# Which of the elemental crystals has the required product of resistivity and mean free path

Exercise: which of 12 elemental crystals has a product of resistivity and mean free path of 9.699 ×10⁻¹⁶ Ω m², within 0.400 ×10⁻¹⁶ Ω m²? The product of resistivity and mean free path is calculated one candidate at a time with revPBE in SIESTA 5.4.2.

From earlier calculations, the candidates have the following volume per atom:

| candidate | structure | volume per atom (Å³) |
|---|---|---|
| Zn | hcp | 14.15 |
| W | bcc | 16.39 |
| Li | fcc | 20.66 |
| Hf | hcp | 22.83 |
| Mo | bcc | 15.97 |
| Ta | bcc | 18.48 |
| Rh | fcc | 14.28 |
| Nb | bcc | 18.37 |
| Ir | fcc | 14.64 |
| Na | bcc | 38.43 |
| Al | fcc | 16.37 |
| Li | bcc | 20.80 |

For elemental crystals, earlier results indicate that the product of resistivity and mean free path is mostly larger where the volume per atom is larger. The choice of candidates follows this trend.

The first run concerns Al and gives 5.214 ×10⁻¹⁶ Ω m². The result falls short of the target. We therefore choose Hf, whose volume per atom is larger (22.83 Å³), and obtain 14.017 ×10⁻¹⁶ Ω m². A linear estimate based on the last two runs points to a volume per atom of about 19.66 Å³. Li (fcc), at 20.66 Å³, is the nearest remaining choice and gives 9.507 ×10⁻¹⁶ Ω m². The condition is satisfied, and the search is complete after three runs.